**CaCoAgAs2 (I-4m2): solving for the biaxial strain in the (110) plane that yields a given mean nearest-neighbour distance**

We want to find the biaxial strain in the (110) plane at which CaCoAgAs2 (I-4m2) has a mean nearest-neighbour distance of 2.6533 Å, give or take 0.0020 Å. The runs use PET-OMat-S in UPET. The set of settings that can be run is fixed to -2.25, -1.5, -0.75 and 0 %.

Our first setting is 0 %, which gives 2.6663 Å. We know that stretching a crystal usually moves its atoms apart. With the current value too high, the workflow steps to -1.5 % and obtains 2.6490 Å.

Since the runs at -1.5 % and 0 % bracket the target, the next run is at -0.75 %, in between. The result is 2.6574 Å. No available setting meets the target. Neighbouring settings -1.5 % and -0.75 % bracket 2.6533 Å, yet both results fall outside the tolerance. Of the two, -0.75 % comes closest at 2.6574 Å, and linear interpolation puts the target near -1.12 %.